### Search over biaxial strain in the (001) plane for a target band gap of LuScBr2O2 (P4mm)

For LuScBr2O2 (P4mm), the biaxial strain in the (001) plane is varied until the band gap comes to 3.617 eV, within 0.008 eV. The calculations use revPBE in GPAW 26.7.0. The structures used here come from an earlier relaxation with PBE+D3(BJ). The available settings are -3.6, -2.4, -1.2 and 0 %, and runs at any other setting are not possible.

Starting at 0 % gives 3.522 eV.

The value from the first run, taken at a range limit, is under the target. The search continues on the one open side with -2.4 %, which gives 3.655 eV.

From the last two runs, a linear estimate gives roughly -1.7 %. The closest setting that can be used is -1.2 %. It yields 3.619 eV.

This matches the target within tolerance. Three runs in total.